The minimum optical phonon frequency across crystals of space group P4_2/mnm that contain oxygen: a search for one value

The task: find, among 9 crystals of space group P4_2/mnm that contain oxygen, a crystal whose minimum optical phonon frequency is 54 cm⁻¹, within 5 cm⁻¹. Each candidate gets its own PET-OMAD-S calculation in UPET.

The next table collects the mean nearest-neighbour distance for each candidate, as found in earlier calculations.

```
candidate,mean nearest-neighbour distance (Å)
SiO2,1.766
SnO2,2.067
HfO2,2.077
BeO,1.618
WO2,1.967
CuO,1.895
ZnO,1.938
GeO2,1.883
CdO,2.157
```

For crystals of space group P4_2/mnm that contain oxygen, earlier results link a larger mean nearest-neighbour distance to a lower minimum optical phonon frequency in most cases. We let this steer the search.

1. We begin the search with BeO and obtain 163 cm⁻¹.
2. The value is too high. Next comes GeO2, whose mean nearest-neighbour distance of 1.883 Å is larger, and it gives 125 cm⁻¹.
3. Too high. A larger mean nearest-neighbour distance should help, so we try HfO2 (2.077 Å) and get 41 cm⁻¹.
4. The last two results, on a straight line, place the target at a mean nearest-neighbour distance near 2.047 Å. SnO2 lies closest with 2.067 Å and gives 56 cm⁻¹.

That value matches the target, 54 cm⁻¹, and the search ends after four runs.